Calculations with PBE+D3(BJ), performed in SIESTA, are used to determine the biaxial strain in the (001) plane at which the strain normal to the plane of CaLi4N2 (I4_1/amd) equals −1.1 % to within 0.1 %. Within this study, a crystal can be evaluated at -2.4, -1.2, +1.2 and +2.4 % only.

A first calculation is made at +1.2 % and returns −0.6 %.

The result up to this point is too high. Given that a crystal that is stretched in a plane usually gets thinner across it, the setting +2.4 % is examined next. It gives −1.1 %. This is within the tolerance around the target, and no further runs are needed. The search required two runs in total.